Search over biaxial strain in the (0001) plane for ZrSnSe4 (P-3m1): the density should come to 6.015 g/cm³ within 0.020 g/cm³. Calculations: PBE+D3(BJ), VASP 6.6.1. Calculations can be done at -2.4, -1.2, 0, +1.2 and +2.4 % only.

The first run, at +1.2 %, gives 5.726 g/cm³. So far the result is too low. Because stretching a crystal usually lowers its density, the search moves to −1.2 %. The result there is 5.910 g/cm³. Drawing a straight line through the last two results gives about −2.6 %. −2.4 % is the nearest setting and yields 6.013 g/cm³. This meets the target within the tolerance, and no further runs are needed.